Goal: a lattice parameter c of 4.5418 Å for Al2GaInN4 (P-42m), within 0.0030 Å, by adjusting the pressure. All runs use MACE-MPA-0+D3(BJ) in MACE. The available settings are 0, 2.5, 5 and 7.5 GPa. I cannot run the calculation at any other value.

The first run, at 0 GPa, gives 4.5785 Å.

At this point the result was too high. It is known that pressure usually shortens the lattice parameters, so the next run used 2.5 GPa and gave 4.5598 Å.

Drawing a straight line through the last two points, I expect the target at about 4.9 GPa. The run at 5 GPa, the nearest setting, gives 4.5422 Å.

This result is close enough to the target of 4.5418 Å, and I end the search after three runs.